The question is at which strain along [001] under uniaxial stress the minimum direct gap of CaF2 (fluorite) reaches 7.37 eV, within 0.01 eV. It is answered by calculations with PBEsol in VASP. At settings other than 0, +0.5, +1 and +1.5 %, no runs could be done.

Starting at 0 %, one obtains 7.47 eV. Since the search began at an end of the range and the result there is too high, only one side of the range is left to examine. The calculation at +1 % gives 7.40 eV. Drawing a straight line through the two most recent results gives an estimate of about +1.43 %. At the nearest available setting, +1.5 %, the value is 7.37 eV. With this value the tolerance is met, and the search is complete.